**Choice of strain along [0001] under uniaxial stress for a target transverse strain of Sc2InN3 (P-3m1)**

Target: a transverse strain of -0.33 % for Sc2InN3 (P-3m1), within 0.04 %. The strain along [0001] under uniaxial stress is varied, and each run is calculated with r2SCAN in VASP. Runs can be made at -2, -1, +1 and +2 % and at no other settings.

The run at +1 % comes first and gives -0.18 %. The value so far is too high. Since a crystal that is stretched in one direction usually shrinks across it, the next setting is +2 %, which gives -0.35 %. This satisfies the target within tolerance, and the search ends. An interpolation between runs gives about +1.88 % for exactly -0.33 %.